**Finding the biaxial strain in the (001) plane at which Ba2HfTiO6 (P4/mmm) reaches a target mean nearest-neighbour distance**

The aim is to find the biaxial strain in the (001) plane at which Ba2HfTiO6 (P4/mmm) has a mean nearest-neighbour distance of 2.2133 Å, to within 0.0008 Å. The runs use MACE-MPA-0 in MACE. Only a fixed set of settings can be run here: 0, +0.75, +1.5 and +2.25 %.

We start at 0 % and get 2.1967 Å. So far the result is too low. We know that stretching a crystal usually moves its atoms apart. That points to +1.5 %, which gives 2.2079 Å. Going by a straight line through the last two results, the target should be near +2.22 %. At +2.25 %, the nearest setting, we get 2.2128 Å. That is within the tolerance, so the search stops here.